For PtSnSe4 (P2/m), the biaxial strain in the (100) plane giving a volume per atom of 23.704 Å³ within 0.010 Å³ is sought by calculation (r2SCAN+D3(BJ), VASP). The calculations can be done at -0.5, 0, +0.5 and +1 % and at no other settings.

Initial setting +1 %. Result: 23.769 Å³.

The value is too high. Stretching a crystal usually gives it more volume, so the search moves to 0 %, which gives 23.646 Å³.

Straight-line estimate: +0.47 %. Next run at the nearest available setting, +0.5 %. Result 23.710 Å³.

That meets the target 23.704 Å³ within tolerance. Search stopped after three runs.

For reference, the full sequence of runs is tabulated below.

```
strain (%)  volume per atom (Å³)
1                         23.769
0                         23.646
0.5                       23.710
```